Let us ask at what biaxial strain in the (0001) plane the density of WMo7N8 (P3m1) equals 10.63 g/cm³, allowing a tolerance of 0.03 g/cm³. The answer comes from calculations with PET-OMAD-S, made in UPET. For this question the available settings are -4.5, -3, -1.5 and 0 %, and the answer must be drawn from among them.

At 0 %, the starting point, the result is 10.21 g/cm³. It helps here to recall that stretching a crystal usually lowers its density. The value obtained so far is too low, so the next run uses -3 %, on the side this indicates, and yields 10.61 g/cm³. This is close enough to the target, and no further run is needed.